Among 8 crystals of space group P-43m, I looked for one with a band gap of 1.14 eV to within 0.05 eV, running PBEsol in the unnamed code on one candidate after the other.

For each candidate, the mean nearest-neighbour distance from earlier calculations is as follows.

| candidate | mean nearest-neighbour distance (Å) |
|---|---|
| Al3GaP4 | 2.37 |
| Mg3Pt3As4 | 2.54 |
| Hg4TeSe3 | 2.68 |
| ZnGa3N4 | 1.95 |
| Zn3CdSe4 | 2.47 |
| Ge3C5 | 1.77 |
| GaAl3As4 | 2.46 |
| In7Au4Pd | 2.79 |

The choice follows a trend seen in earlier results for crystals of space group P-43m: those with a larger mean nearest-neighbour distance mostly have a smaller band gap.

1. The search begins with In7Au4Pd, which gives 0.00 eV.
2. Since the value falls short, a candidate with a smaller mean nearest-neighbour distance comes next. That is Al3GaP4 (2.37 Å), which gives 1.49 eV.
3. A linear estimate from the last two points places the target near a mean nearest-neighbour distance of 2.47 Å. The nearest candidate left is Zn3CdSe4 (2.47 Å), which gives 0.98 eV.
4. From the last two results, the linear estimate is a mean nearest-neighbour distance of about 2.44 Å. Among those left, GaAl3As4 is nearest with 2.46 Å. It gives 1.06 eV.

The closest we got was 1.06 eV for GaAl3As4. Based on the computed values and the rule the search followed, the mean nearest-neighbour distance we are looking for should lie between 2.37 Å and 2.46 Å. There is no untried candidate in that range, so the search stops here.